Task: find the strain along [0001] under uniaxial stress at which Al3Ni (R-3m) has a volume per atom of 14.608 Å³, within 0.004 Å³. The runs use PBE in CP2K. We can run the calculation at -0.75, 0, +0.75 and +1.5 % only.

The first run is at 0 %. It gives 14.551 Å³. The value so far is too low. We know that stretching a crystal usually gives it more volume. So the next setting is +0.75 %. It gives 14.582 Å³. The last two runs give a straight line. It reaches the target at about +1.38 %. We run at +1.5 %, the nearest setting, and get 14.608 Å³. This is within the tolerance of the target value. We stop here after three runs.